Tuning the minimum direct gap of MgGeO3 (C2/m) by thickness of a film with (100) faces

We looked for the thickness of a film with (100) faces at which MgGeO3 (C2/m) has a minimum direct gap of 2.04 eV, to within 0.01 eV, using PBEsol in VASP. Only the settings 5.3, 10.7, 16 and 21.3 Å were available for the runs.

At 16 Å, the first calculation gave 2.13 eV.

The value was above the target. Since the direction was not yet known, we tried 5.3 Å next and got 1.90 eV.

The target lay between the results at 5.3 Å and 16 Å, so the next run was at 10.7 Å, between the two. It gave 2.04 eV.

The value was within the tolerance, so we stopped after three runs.